For GaInO3 (P6_3/mmc), we search for the pressure that yields a band gap of 1.717 eV within 0.020 eV, running PBEsol calculations in FLEUR. We restrict the runs to 0, 3, 6 and 9 GPa, and no intermediate settings are computed.

Starting at 9 GPa, we find 1.831 eV. With the first run at the edge of the range and its value too high, every remaining candidate lies on one side. The search turns to 3 GPa and obtains 1.611 eV.

Drawing a straight line through the two latest results puts the target near 5.9 GPa. At 6 GPa, the closest setting on offer, the result is 1.724 eV. This meets the target of 1.717 eV within the tolerance, so no further runs are needed.

The table below lists every run described above, in the order in which it was made.

| pressure (GPa) | band gap (eV) |
|---|---|
| 9 | 1.831 |
| 3 | 1.611 |
| 6 | 1.724 |